Target: a film height of 3.89 Å for MoTe2 (single layer), with a tolerance of 0.01 Å. The setting to vary is the biaxial strain in its plane, and the calculations use PET-MAD-S 1.6 in UPET. We can only run the calculations at 0, +1.5, +3 and +6 %.

The first run, at 0 %, gives 4.09 Å. The value from the first run, made at the extreme setting, is too high. With only one direction left, we take +3 % next. The result is 4.00 Å. The linear estimate from the last two runs puts the target near +6.7 %. We run at +6 %, the closest setting available, and get 3.89 Å. The run at +6 % gives 3.89 Å, which meets the target of 3.89 Å. The search ends here after three runs.